Among 10 crystals that contain potassium, one with a shear modulus of 18.04 GPa is sought. The tolerance is 3.00 GPa. Candidates are calculated one after another with SevenNet-0+D3(BJ) in SevenNet 0.13.0. Earlier calculations give the volume per atom for every candidate. They are listed below.

| candidate | structure | volume per atom (Å³) |
|---|---|---|
| Rb2K3Cl5 | C2/m | 28.203 |
| Rb3KNi2O4 | Amm2 | 21.794 |
| K2NiO2 | I4/mmm | 19.723 |
| KNa4AuSb2 | R-3m | 27.546 |
| RbK2Nb3O9 | P3m1 | 13.523 |
| RbK3Na4Te4 | P-43m | 38.767 |
| KTaO2 | P6_3/mmc | 13.018 |
| KLaZr2O6 | P4/mmm | 14.354 |
| KLiTa2O6 | Pmm2 | 12.713 |
| KNbO3 | R3m | 13.345 |

For crystals that contain potassium, earlier results link volume per atom and shear modulus. A higher value of one mostly comes with a lower value of the other. The choice of candidates follows this. A first calculation for Rb3KNi2O4 yields a shear modulus of 12.20 GPa. The value is below the target. The next candidate should have a smaller volume per atom. K2NiO2 has 19.723 Å³, and it gives 13.43 GPa. The result is too low. So the search turns to a smaller volume per atom. The choice is KLaZr2O6, at 14.354 Å³. Its result is 78.70 GPa. The search ends without a match. The results so far place the wanted volume per atom between 14.354 Å³ and 19.723 Å³. None of the untried candidates has a volume per atom in that range. The closest result is that of K2NiO2, at 13.43 GPa. The search used three runs in total.